Finding the share of Hf replaced by In that gives HfN (rock salt) the wanted mean nearest-neighbour distance

We look for the share of Hf replaced by In at which HfN (rock salt) has a mean nearest-neighbour distance of 2.337 Å, within 0.004 Å, and run r2SCAN calculations in the unnamed plane-wave code to find it. We pick the answer from 0, 25, 50 and 75 %, because those are the only settings we can run.

At 25 %, the first calculation yields 2.290 Å. Since the value is too low and one point gives no direction, we add a run at 0 %, which yields 2.263 Å.

From the last two runs, a linear estimate gives about 69 %. The nearest setting we can use is 75 %, and it gives 2.337 Å. With this result inside the tolerance, the search is complete.